# Reaching a wanted mean nearest-neighbour distance in CdSnO3 (Cm): a scan of the biaxial strain in the (100) plane

Using PBE in VASP, we search for the biaxial strain in the (100) plane that gives CdSnO3 (Cm) a mean nearest-neighbour distance of 2.1251 Å, within 0.0010 Å. At settings other than -1, 0, +1 and +2 %, no runs could be done.

At 0 %, the first calculation gives 2.1185 Å.

Up to this point the value was too low. It is known that stretching a crystal usually moves its atoms apart, so the search moved to +1 % and obtained 2.1247 Å. The result lies close enough to 2.1251 Å to count as a match, and the search stopped here.